**Selection from crystals of space group Pmm2 by net spin moment per atom**

Which of 12 crystals of space group Pmm2 has a net spin moment per atom of 0.6 μB, within 0.1 μB? Candidates were calculated one at a time with PBEsol in GPAW 26.7.0.

For each candidate the volume per atom was known from earlier calculations, as listed in the following table.

| candidate | volume per atom (Å³) |
|---|---|
| MnFeW2Si4 | 13.017 |
| Fe3Co4Pd4Pt | 12.659 |
| CsTiSeO | 26.151 |
| CoCuRu2 | 12.281 |
| CaMn2CdBi4 | 25.450 |
| TiTlSeO | 22.157 |
| RbTiSeO | 24.673 |
| Mn2FePd4Pt | 14.141 |
| MnBeSeS | 18.930 |
| CoCu | 10.940 |
| VCuSeS | 19.541 |
| Co2NiRh | 11.457 |

The choice was guided by earlier results for crystals of space group Pmm2, in which a larger volume per atom mostly went with a smaller net spin moment per atom. For Fe3Co4Pd4Pt, the first candidate, the net spin moment per atom came out as 1.4 μB. Being too high, the result pointed to a larger volume per atom. TiTlSeO (22.157 Å³) was calculated next and gave 0.1 μB. Drawing a straight line through the last two results gave a volume per atom of about 18.504 Å³. MnBeSeS, at 18.930 Å³, was closest among those left and gave 1.2 μB. A straight line through the last two results put the target at a volume per atom of about 20.690 Å³. Of the candidates left, VCuSeS came nearest, at 19.541 Å³, and gave 0.5 μB. This was the crystal that was sought, and the search stopped after four runs.